The question is which of 11 crystals of space group P-4m2 has a maximum zone-centre phonon frequency without LO shift of 323 cm⁻¹, within 20 cm⁻¹. The maximum zone-centre phonon frequency without LO shift is calculated with SevenNet-l3i5 in SevenNet, one candidate at a time. The volume per atom of every candidate is available from previous calculations, listed below.

| candidate | volume per atom (Å³) |
|---|---|
| AlGaIn2N4 | 13.5 |
| AlGaIn2As4 | 26.6 |
| Zn3Sn2PbP6 | 23.9 |
| GaInAs2 | 26.7 |
| AlGaIn2Sb4 | 33.2 |
| NbMnCo3Cu3 | 12.2 |
| AlGaIn2P4 | 23.5 |
| NbCo3Cu3Ru | 12.3 |
| ZrSnSe4 | 25.5 |
| HfTiO4 | 10.7 |
| Al2O3 | 10.4 |

Among crystals of space group P-4m2, a larger volume per atom has mostly gone together with a lower maximum zone-centre phonon frequency without LO shift in earlier results, and we can use that to pick candidates. For AlGaIn2N4, the first one tried, the maximum zone-centre phonon frequency without LO shift is 663 cm⁻¹. That is too high, so the next candidate should have a larger volume per atom: AlGaIn2As4, with 26.6 Å³. It gives 337 cm⁻¹. So this crystal is the one, found after two runs.